Screening of crystals that contain scandium for a target band gap

The band gap of 15 crystals that contain scandium is computed candidate by candidate at the r2SCAN level in GPAW 26.7.0 until a value of 0.9 eV within 0.2 eV is obtained. Prior to these calculations, all structures were relaxed with PBEsol.

The table below lists the previously known mean atomic mass of each candidate.

```
candidate              mean atomic mass (u)
ScVAlAs (Pmn2_1)                         49
ScZnAu6 (Cmmm)                          162
ScAl6GaN8 (F-43m)                        24
ScAlN2 (P-4m2)                           25
YSc2InN4 (I4/mmm)                        44
ScPdSb (half-Heusler)                    91
YSc3S4 (Pm-3m)                           44
ScVGaAs (Pmn2_1)                         60
ScIn2Cu3O6 (P-3m1)                       47
ScAlN2 (P3m1)                            25
ScAlAsP (Pmm2)                           44
Y2ScAlO6 (P4/mmm)                        35
Sc2GaBN4 (Pm)                            28
ScAl4Ga2InO12 (P1)                       30
Sc2AlGaO6 (P-6m2)                        28
```

In previous results for crystals that contain scandium, the mean atomic mass and the band gap tend to move in opposite directions, so a higher mean atomic mass is taken to indicate a smaller band gap when candidates are selected.

Sc2GaBN4 is calculated first and gives 2.3 eV. Since this result is too high, a crystal with a higher mean atomic mass is selected next: ScVAlAs, with 49 u, which gives 0.0 eV. Since this result is too low, a crystal with a lower mean atomic mass is selected next: ScAl4Ga2InO12, with 30 u, which gives 4.1 eV. A higher mean atomic mass is sought next because the value is too high, and ScIn2Cu3O6, with a mean atomic mass of 47 u, gives 0.8 eV. With this value, the target of 0.9 eV is reached, and this crystal was taken as the answer after four runs.